At which biaxial strain in the (001) plane does the density of GeSnSe2 (Pmc2_1) come to 5.66 g/cm³, within 0.01 g/cm³? This was answered with rev-vdW-DF2 calculations in VASP 6.6.1. Runs were possible only at -0.5, 0, +0.5 and +1 %.

The first run, at +1 %, gave 5.62 g/cm³. The last value came out too low. As stretching a crystal usually lowers its density, the appropriate side was clear, and +0.5 % produced 5.66 g/cm³. This was within the tolerance, and the search for 5.66 g/cm³ ended after two runs.